Search over 16 crystals of space group R3m for an elastic constant C12 of 44.8 GPa, within 3.0 GPa. One PBE calculation per candidate, run in VASP 6.6.1.

Each candidate's mean nearest-neighbour distance is already known from earlier calculations, as listed below.

| candidate | mean nearest-neighbour distance (Å) |
|---|---|
| ZnCdSeS | 2.440 |
| Zn4CdTeS4 | 2.407 |
| AgSbS2 | 2.582 |
| LiYTe2 | 2.862 |
| WSiC2 | 1.939 |
| Be2Cd2Te3Se | 2.481 |
| Zr2Rh2BiSb | 2.730 |
| Cd2TeS | 2.645 |
| MgZn4Te5 | 2.687 |
| Cd3Hg2Se2S3 | 2.602 |
| Al5As4P | 2.450 |
| MnCdSe2 | 2.581 |
| Al4GaAs5 | 2.482 |
| Ga2CS | 2.085 |
| Al4InSb5 | 2.707 |
| ZnCd3Se3S | 2.508 |

Among crystals of space group R3m, a larger mean nearest-neighbour distance has mostly gone with a lower elastic constant C12 in earlier results. The search uses this to pick candidates.

Run 1, Cd3Hg2Se2S3: 38.1 GPa. Too low. MnCdSe2, whose mean nearest-neighbour distance is 2.581 Å, is smaller in mean nearest-neighbour distance and gives 39.1 GPa. The result is too low. Moving to a smaller mean nearest-neighbour distance, ZnCd3Se3S at 2.508 Å gives 38.6 GPa. ZnCd3Se3S went the wrong way despite its mean nearest-neighbour distance, so the mean nearest-neighbour distance alone does not decide. Continuing. To bring the value up, Al5As4P is chosen for its smaller mean nearest-neighbour distance (2.450 Å). Result: 43.0 GPa. The result is close enough to 44.8 GPa, and the search ends with this crystal.